AlB3N4 (Pmm2) and the pressure needed for a target lattice parameter b

At which pressure does the lattice parameter b of AlB3N4 (Pmm2) reach 6.440 Å, within 0.020 Å? Calculations with PBE+D3(BJ) in VASP answer this. Each candidate setting must come from this list: 0, 0.5, 1, 1.5 and 2 GPa.

A first calculation at 0 GPa yields 6.643 Å.

The current value is too high. It is known that pressure usually shortens the lattice parameters, so the search shifts to 0.5 GPa and finds 6.542 Å.

A straight line through the last two runs reaches the target at about 1.00 GPa. The nearest available setting is 1 GPa, and it gives 6.452 Å.

That is within the tolerance, so the search stops here.